At which share of Na replaced by Li does the band gap of Na6CdBr8 (Fm-3m) come to 3.416 eV, within 0.010 eV? The question was answered with PBEsol calculations carried out in SIESTA 5.4.2. Runs are available at 0, 33.3, 50, 83.3 and 100 % and at no other settings, which means the setting in question can only be one of these.

The initial run is made at 33.3 % and gives 3.436 eV. Being too high, this value calls for a second run to settle the direction, made at 0 % and giving 3.490 eV. A linear estimate from the last two results places the target near 46 %. The closest setting available is 50 %, where the value is 3.388 eV. Here the search stops short of success: the target 3.416 eV lies between the results for 33.3 % and 50 %, with no setting in between, and neither result is within the tolerance. The closer one is 33.3 %, at 3.436 eV, and linear interpolation suggests about 40 %.